Our aim is a band gap of 1.13 eV for AlIn2AsP2 (P3m1), within 0.03 eV. The setting to vary is the biaxial strain in the (0001) plane, and each run is a G0W0@PBE calculation in ABINIT. We took structures that had already been relaxed with PBE. Runs can be done at -3, -1.5, 0, +1.5 and +3 %, but not at any setting in between or beyond.

We start at 0 % and get 1.37 eV. We are above the target, and with only one run we cannot say which way to go. Trying −3 % gives 1.46 eV. The direction was wrong. Going to the other side, at +3 %, gives 0.89 eV.

The target lies between the results at 0 % and +3 %, so the next run is at +1.5 %, between the two. It gives 1.14 eV. This lies within the tolerance, and we stop here after four runs. Exactly 1.13 eV would correspond to about +1.56 %, interpolating between the runs.